Finding the pressure that gives Na4MnSN2 (P4/mmm) the wanted change in volume per atom

I want to find the pressure at which Na4MnSN2 (P4/mmm) has a change in volume per atom of -5.025 %, to within 0.300 %. The runs use PBEsol in VASP. For reference, the settings that can be run are 1.5, 3, 4.5 and 6 GPa. Values in between cannot be computed directly.

The run at 1.5 GPa comes out at -2.673 %. The value from the first run, taken at an end of the range, was too high. The settings left to try all lie on the same side of it. Of these, 4.5 GPa is next, with a result of -6.705 %.

A straight line through the last two runs reaches the target at about 3.2 GPa. The nearest available setting is 3 GPa, which gives -4.834 %. With this result inside the tolerance, the search is complete after three runs.

The runs described so far are listed below in the order in which they were done.

<table>
<tr><th>pressure (GPa)</th><th>change in volume (%)</th></tr>
<tr><td>1.5</td><td>-2.673</td></tr>
<tr><td>4.5</td><td>-6.705</td></tr>
<tr><td>3</td><td>-4.834</td></tr>
</table>